Target: an electronic permittivity of 3.07 for Mg2ZnCl6 (C2/m), within 0.01. The biaxial strain in the (100) plane is varied in PBE+D3(BJ) runs with VASP 6.6.1. Calculations can be done at -1, 0, +1 and +2 % and at no other settings.

First run at 0 %: 3.10. Too high. One run gives no direction, so the second is at +1 %, giving 3.07. This meets the target of 3.07 within tolerance, and no further runs are needed.